Let me now determine at which biaxial strain in its plane the maximum zone-centre phonon frequency without LO shift of BiSbTeSe2 (single layer) equals 186 cm⁻¹ to within 1 cm⁻¹. I calculate it with PBEsol, running GPAW 26.7.0. I can only run the calculation at -2, -1, 0, +1 and +2 %, so I will restrict the search to these settings.

My first calculation is at -1 %. It gives 194 cm⁻¹.

The result lies above the target, and a second run is needed to find the direction. At 0 % it comes out at 188 cm⁻¹.

I have not gone far enough yet, although the direction is right. At +1 % I get 183 cm⁻¹.

The target 186 cm⁻¹ lies between the results for 0 % and +1 %, which are neighbouring settings, but neither is close enough. The nearer of the two is 0 %, with 188 cm⁻¹. A straight line between them would reach the target at about +0.4 %.